The share of As replaced by P at which the maximum zone-centre vibration frequency of GaAs (zinc blende) reaches 367 cm⁻¹, within 3 cm⁻¹, is sought here by calculations with PBE+D3(BJ) in GPAW. The settings considered here are restricted to 0, 25, 50, 75 and 100 %.

The first run, at 50 %, yields 354 cm⁻¹.
The value is too low. To determine which way the setting should be changed, a further run is performed at 100 %, which gives 367 cm⁻¹.
The result is therefore sufficiently close to the target of 367 cm⁻¹, and no further runs were needed.